### Finding a crystal with the right electron affinity among films with (010) faces that contain oxygen

The question here is which of 10 films with (010) faces that contain oxygen has an electron affinity of 3.75 eV, within 0.10 eV. We calculate the electron affinity one candidate at a time with r2SCAN in VASP. Earlier calculations give us the band gap of every candidate, as listed here:

<table>
<tr><th>candidate</th><th>crystal structure</th><th>film</th><th>band gap (eV)</th></tr>
<tr><td>Ag2SO4(010)</td><td>Fddd</td><td>11.3 Å</td><td>1.70</td></tr>
<tr><td>MgHf2O5(010)</td><td>Cmcm</td><td>10.3 Å</td><td>4.03</td></tr>
<tr><td>Y2Si2O7(010)</td><td>P2_1/c</td><td>16.2 Å</td><td>4.82</td></tr>
<tr><td>Y2O3(010)</td><td>Pccn</td><td>6.1 Å</td><td>3.21</td></tr>
<tr><td>Li5AlO4(010)</td><td>Pmmn</td><td>6.4 Å</td><td>3.60</td></tr>
<tr><td>HfSnO4(010)</td><td>P2_1/c</td><td>4.8 Å</td><td>2.94</td></tr>
<tr><td>NbAlO4(010)</td><td>Pbcn</td><td>11.3 Å</td><td>3.16</td></tr>
<tr><td>LiHC2O2(010)</td><td>P-1</td><td>4.7 Å</td><td>3.25</td></tr>
<tr><td>HfGeO4(010)</td><td>Cmmm</td><td>13.3 Å</td><td>1.97</td></tr>
<tr><td>HfSiO4(010)</td><td>Cmmm</td><td>9.8 Å</td><td>1.66</td></tr>
</table>

For films with (010) faces that contain oxygen, earlier results suggest that a larger band gap mostly goes with a smaller electron affinity. That tells us which candidate to try. We start with Y2O3(010), and its electron affinity comes out as 2.74 eV. With the value below the target, HfSnO4(010) is tried next for its smaller band gap of 2.94 eV. The result is 5.15 eV. Linearly, the last two results point to a band gap near 3.10 eV. The closest candidate still open is NbAlO4(010) at 3.16 eV, which gives 3.94 eV. One thing to write down before we move on: this search finished without a hit. The rule we searched by and the numbers so far both point to a band gap between 3.16 eV and 3.21 eV, yet none of the candidates left untried has one in that range. Of everything we ran, NbAlO4(010) came closest, at 3.94 eV.